The question is which of 11 crystals of space group P2_1/m has a minimum direct gap within 0.2 eV of 5.4 eV. Calculations with HSE06 in VASP 6.6.1 are made for one candidate after another. Each crystal structure had first been relaxed using r2SCAN.

The following table lists the mean atomic mass, which is known for every candidate.

```
candidate	mean atomic mass (u)
TaVO5	44.56
SiGeSn2	84.53
Si3Ge	39.22
HfTiSe4	90.37
TaNbO5	50.55
SiGe2P4	42.46
Si2GeN4	26.40
SrTiO3	36.70
Ge2SiN4	32.77
GeSn2N4	52.30
TiSnO3	42.91
```

Earlier results for crystals of space group P2_1/m point to a relation between mean atomic mass and minimum direct gap. A higher mean atomic mass mostly comes with a smaller minimum direct gap. The search is guided by this relation.

The first candidate is Si3Ge. Its minimum direct gap comes out as 0.9 eV. A result that is too low calls for a lower mean atomic mass. The candidate Si2GeN4 has 26.40 u. It yields 5.5 eV. This value is within the tolerance. The search thus ends after two runs with this crystal.